Among 11 crystals of four elements, we are looking for one with a band gap of 4.933 eV, within 0.200 eV. We compute the band gap for one crystal after another, using HSE06@PBE in GPAW 26.7.0. These calculations use structures that were relaxed with a different method, PBEsol. The mean atomic mass is known for each crystal on the list:

```json
[
  {"candidate": "LaYTa2O8", "structure": "P2", "mean atomic mass (u)": 59.8},
  {"candidate": "Cd8Te6SeS", "structure": "F-43m", "mean atomic mass (u)": 111.0},
  {"candidate": "Mg4SiPbO8", "structure": "F-43m", "mean atomic mass (u)": 32.9},
  {"candidate": "Na2Li2SeS", "structure": "R3m", "mean atomic mass (u)": 28.5},
  {"candidate": "Mg3PbSe2S2", "structure": "Cmmm", "mean atomic mass (u)": 62.8},
  {"candidate": "Cs2SnPbI6", "structure": "P4/mmm", "mean atomic mass (u)": 135.3},
  {"candidate": "Cs2LiInCl6", "structure": "P4/mmm", "mean atomic mass (u)": 60.0},
  {"candidate": "Mg4SiSnO8", "structure": "F-43m", "mean atomic mass (u)": 26.6},
  {"candidate": "Zn3CdTeSe3", "structure": "Cm", "mean atomic mass (u)": 84.1},
  {"candidate": "Sr2ZrHfO6", "structure": "Amm2", "mean atomic mass (u)": 54.1},
  {"candidate": "Zn8Te4Se3S", "structure": "I-4m2", "mean atomic mass (u)": 81.4}
]
```

Earlier results for crystals of four elements show that those with a higher mean atomic mass mostly have a smaller band gap, and we use this to guide the choice.

1. Our first choice is Zn3CdTeSe3, and we get 1.214 eV.
2. This is below the target. The next crystal is Mg4SiSnO8, whose mean atomic mass of 26.6 u is lower. It gives 4.976 eV.

This is the one, so we stop the search here.